# Crystals of space group P4/nmm: picking one by its bulk modulus

Our task is to find, among 11 crystals of space group P4/nmm, a crystal with a bulk modulus of 151.20 GPa, within 7.00 GPa. Each candidate gets its own PBEsol calculation in the unnamed plane-wave code. Here is the volume per atom for each candidate, taken from earlier calculations.

| candidate | volume per atom (Å³) |
|---|---|
| ThCu2Si2 | 16.21 |
| NbSiC | 11.73 |
| CaLiBi | 25.78 |
| ZrTiGe | 17.92 |
| LiMgAs | 17.20 |
| LaMnPO | 16.26 |
| LiMgSb | 21.12 |
| NaCdSi | 22.47 |
| TiWN | 11.71 |
| LiAlSi | 17.44 |
| CaMgBiF | 21.94 |

Among crystals of space group P4/nmm, a larger volume per atom mostly goes with a lower bulk modulus, judging by earlier results. That guides our choice here.

We start with CaMgBiF, and its bulk modulus comes out at 45.56 GPa.

That is too low, so we pick a crystal with a smaller volume per atom: ThCu2Si2, at 16.21 Å³, which gives 140.56 GPa.

The result is below the target, so we go for a smaller volume per atom. With NbSiC, at 11.73 Å³, we get 201.86 GPa.

Here the search comes up empty. The rule and the data so far tell us to look for a volume per atom between 11.73 Å³ and 16.21 Å³. We go through the remaining candidates, and none of them lies there. Of all the results, the value for ThCu2Si2, 140.56 GPa, comes nearest.